### Finding the right ionisation energy among films that contain zinc

Looking for an ionisation energy of 4.3 eV within 0.1 eV among 13 films that contain zinc, calculating one candidate at a time with PBE in VASP 6.6.1. For a start, here is the band gap of each candidate from earlier calculations.

```
candidate,crystal structure,film,band gap (eV)
ZnHgTeSe(11-20),R3m,8.8 Å,1.0
Zn2CdS3(100),I-4m2,5.9 Å,2.0
Zn3GeO4(11-20),R3m,6.8 Å,0.8
Mg3ZnO4(100),–,"8 Å, Mg at the surface",2.3
Ca4ZnO5(110),I4/m,5.3 Å,1.8
Mg2ZnCdO4(010),Cm,8.4 Å,1.6
CaMgZnO3(001),–,"9 Å, Ca at the surface",1.3
Li2Zn3InN3(110),–,"10 Å, In at the surface",0.9
Zn3Cd2Te3Se2(11-20),R3m,4.4 Å,2.1
MgZnO2(11-20),R3m,9.8 Å,1.8
CaZn2Sb2(10-11),P-3m1,6.9 Å,0.6
Zn4SeS3(10-10),–,"13 Å, Se at the surface",1.7
ZnBeO2(110),I-42d,7.6 Å,2.6
```

For films that contain zinc, past results show band gap and ionisation energy mostly rising together: a larger band gap, a higher ionisation energy. That steers the search. The first run is Zn2CdS3(100), giving 5.9 eV. The last result is above the target, so the search moves to a smaller band gap. ZnHgTeSe(11-20), with 1.0 eV, gives 5.3 eV. Too high, so we chose Zn3GeO4(11-20), with a smaller band gap of 0.8 eV. It gives 5.3 eV. Since the value exceeds the target, the next candidate is CaZn2Sb2(10-11), whose band gap is smaller at 0.6 eV. Its result is 4.3 eV. That settles it: this is the crystal we were looking for.